# Selecting among crystals of four elements by Debye temperature

This section looks for one among 12 crystals of four elements with a Debye temperature of 490.85 K, within 10.00 K. Candidates are calculated one at a time with SevenNet-0 in SevenNet 0.13.0.

The table below lists the mean nearest-neighbour distance of each candidate. These values come from earlier calculations.

| candidate | mean nearest-neighbour distance (Å) |
|---|---|
| GaInSbAs (I2_12_12_1) | 2.617 |
| YSc2InO6 (Cm) | 2.091 |
| Ba2NbAlO6 (Fm-3m) | 2.172 |
| Mg3Zn2CdTe6 (Pm) | 2.754 |
| FeNiPtIr (P2/m) | 2.616 |
| LiHf2InO6 (R3) | 2.060 |
| Ti2Pb2SO5 (Amm2) | 2.051 |
| MnFe2Ni3B6 (Amm2) | 1.947 |
| ScAlInN3 (P3m1) | 2.192 |
| Al4SbAsP2 (P-42m) | 2.437 |
| GaIn4Sb4As (Imm2) | 2.745 |
| Li2TaPO6 (R-3) | 1.802 |

Earlier work on crystals of four elements gives a rule. A larger mean nearest-neighbour distance mostly means a lower Debye temperature. The search follows this rule.

The first candidate is Mg3Zn2CdTe6. Its Debye temperature comes out as 167.55 K. This lies below the target. A crystal with a smaller mean nearest-neighbour distance is tried next: YSc2InO6, at 2.091 Å. The result is 355.85 K. Since this is too low, Li2TaPO6 is chosen next. Its mean nearest-neighbour distance, 1.802 Å, is smaller. It gives 698.17 K. On a straight line through the last two points, the target lies at a mean nearest-neighbour distance of about 1.977 Å. MnFe2Ni3B6, with 1.947 Å, is nearest among those left. Its result is 495.41 K. This crystal is the one sought. The search took four runs.